## Selecting from crystals that contain aluminium by shear modulus

Problem: which of 12 crystals that contain aluminium has a shear modulus of 40 GPa, within 1 GPa? We calculate the shear modulus one candidate at a time, with PET-OMAD-S in UPET 0.3.1.

Earlier calculations provide one number per candidate, the formation energy. The table shows them.

```
candidate	structure	formation energy (eV/atom)
Al2AsP	P4/mmm	-0.280
Al2Ga2P3N	Cm	-0.454
TiAlWSn3	Cc	-0.040
Sc3AlPb	Pm-3m	0.072
Al5Sb3As2	Imm2	-0.226
Al2InB3N6	P3m1	-0.680
MgSc2AlAg4	P4/mmm	-0.325
MgAlAg2	Heusler	-0.198
Al2Ga3InP6	Cm	-0.410
Al3SbAs2	I-4m2	-0.304
AlPd	CsCl type	-0.894
Al4SbP2N	P-4m2	-0.440
```

For crystals that contain aluminium, earlier results link the formation energy to the shear modulus. A higher formation energy mostly comes with a lower shear modulus. The search follows this trend.

The first candidate is MgAlAg2. Its shear modulus comes out as 26 GPa. That value is too low. A lower formation energy should help, so we try MgSc2AlAg4 (-0.325 eV/atom). The result is 30 GPa. The linear estimate gives a formation energy of -0.643 eV/atom. The best match left is Al2InB3N6, at -0.680 eV/atom. The calculation gives 108 GPa. From the last two points, a straight line predicts a formation energy of roughly -0.371 eV/atom. The nearest remaining crystal is Al2Ga3InP6, with -0.410 eV/atom. It yields 40 GPa. The result agrees with the target 40 GPa within the tolerance. The search ends with this crystal after four runs.